Exercise: tuning the mean nearest-neighbour distance of HfSnSe4 (P-3m1) through the biaxial strain in the (0001) plane

We want the biaxial strain in the (0001) plane at which HfSnSe4 (P-3m1) has a mean nearest-neighbour distance of 2.712 Å. A deviation of up to 0.002 Å is acceptable. The calculations use rev-vdW-DF2 in VASP 6.6.1. Only the settings -1, 0, +1 and +2 % are available for the calculations.

We begin at +2 %. The result is 2.726 Å. We have a value that is too high. It is known that stretching a crystal usually moves its atoms apart. That points the search toward 0 %. With 0 % we obtain 2.706 Å. The linear estimate is +0.6 %. Of the available settings, +1 % is nearest. It yields 2.716 Å. No available setting meets the tolerance. The target 2.712 Å falls between the results for 0 % and +1 %, which are neighbours. We report +1 % as the closest, giving 2.716 Å. Linear interpolation puts the target near +0.6 %.

The table below lists all runs described above. They appear in the order in which they were made.

| strain (%) | mean nearest-neighbour distance (Å) |
|---|---|
| 2 | 2.726 |
| 0 | 2.706 |
| 1 | 2.716 |